Among 14 crystals that contain aluminium, one with a maximum zone-centre phonon frequency without LO shift of 276.7 cm⁻¹ within 20.0 cm⁻¹ is searched for. Each candidate is calculated in turn with MACE-MPA-0+D3(BJ) using MACE 0.3.16.

The following table gives the mean atomic mass of each candidate, known in advance.

| candidate | mean atomic mass (u) |
|---|---|
| LaAl2GaO6 (R3) | 35.9 |
| Al2SeS (R3m) | 41.2 |
| HfAl2SnO6 (P4/mmm) | 44.7 |
| AlFeBi2O6 (R3) | 59.7 |
| LuAlGa2O6 (Cm) | 43.7 |
| Al2Au2SeS3 (C2) | 77.9 |
| AlAgSe2 (P3m1) | 73.2 |
| ZrAl2PbO6 (R32) | 44.8 |
| Ce2AlGaO6 (R-3) | 47.3 |
| Al6GaSb7 (R3m) | 77.4 |
| Sc4AlInN6 (C2/m) | 33.8 |
| CaZrAl2O6 (I-42m) | 28.1 |
| LaAlSe3 (R-3c) | 80.6 |
| Al3Ga3SbAs5 (Cm) | 65.5 |

The choice is guided by a trend seen in earlier results for crystals that contain aluminium: as the mean atomic mass rises, the maximum zone-centre phonon frequency without LO shift mostly falls.

For LaAl2GaO6, the first candidate, the maximum zone-centre phonon frequency without LO shift comes out as 735.2 cm⁻¹. Too high. A higher mean atomic mass is chosen next, that of AlAgSe2 (73.2 u), which yields 328.8 cm⁻¹. The linear estimate based on the last two results is a mean atomic mass of 78.0 u. Al2Au2SeS3, with 77.9 u, is the closest candidate left, and 416.4 cm⁻¹ is obtained. Contrary to the rule of thumb, Al2Au2SeS3 lies further from the target, which shows that the mean atomic mass alone does not decide. The search goes on. Since the value is too high, LaAlSe3 is calculated next for its higher mean atomic mass of 80.6 u. The result is 282.8 cm⁻¹. LaAlSe3 meets the target of 276.7 cm⁻¹ with 282.8 cm⁻¹, after four runs.